We require a crystal, from 9 films that contain chlorine, whose ionisation energy is 5.18 eV (tolerance 0.10 eV). Each candidate is calculated in turn with VASP at the r2SCAN level. The table below lists the band gap of every candidate, as obtained in earlier calculations.

\begin{tabular}{lrrr}
\hline
candidate & crystal structure & film & band gap (eV) \\
\hline
YClO(100) & P4/nmm & 3.9 Å & 5.64 \\
TlCl(001) & rock salt & 9.5 Å & 3.11 \\
CdHClO(11-20) & P6\_3mc & 5.5 Å & 3.47 \\
PbCl2(010) & Pnma & 6.7 Å & 3.25 \\
SrCaPCl(110) & P4/mmm & 9.1 Å & 1.16 \\
Mg2PCl(11-20) & P-6m2 & 9.0 Å & 2.34 \\
RbK2Cl3(010) & Immm & 9.5 Å & 5.63 \\
CsCl(110) & CsCl type & 5.6 Å & 5.12 \\
K5Br2Cl3(100) & C2/m & 6.6 Å & 3.93 \\
\hline
\end{tabular}

The selection draws on earlier results for films that contain chlorine, in which a larger band gap has mostly been accompanied by a higher ionisation energy.

First candidate: K5Br2Cl3(100), giving an ionisation energy of 5.54 eV.

Since the value is too high, the search moves to a smaller band gap and takes CdHClO(11-20) (3.47 eV), which yields 7.60 eV.

The result for CdHClO(11-20) does not follow the trend with band gap, so the band gap is clearly not all that counts. Being too high, this points towards a smaller band gap. The candidate SrCaPCl(110), with a band gap of 1.16 eV, gives 3.50 eV.

From the last two results, a linear estimate puts the target at a band gap of roughly 2.11 eV. Among those left, Mg2PCl(11-20) is nearest with 2.34 eV. It yielded 5.19 eV.

That matches the target of 5.18 eV, so this is the crystal being looked for.